At which strain along [001] under uniaxial stress does the volume per atom of Mg3MnO4 (C2/m) reach 10.068 Å³, within 0.009 Å³? PET-OMat-S calculations in UPET 0.3.1 answer this. Calculations are available only at -1.5, -0.75, 0, +0.75 and +1.5 %.

First run: 0 %, giving 10.111 Å³. The current result is too high, and stretching a crystal usually gives it more volume. The search therefore moves to -0.75 %. This gives 10.070 Å³. The result meets the target of 10.068 Å³ within the tolerance. The search is complete.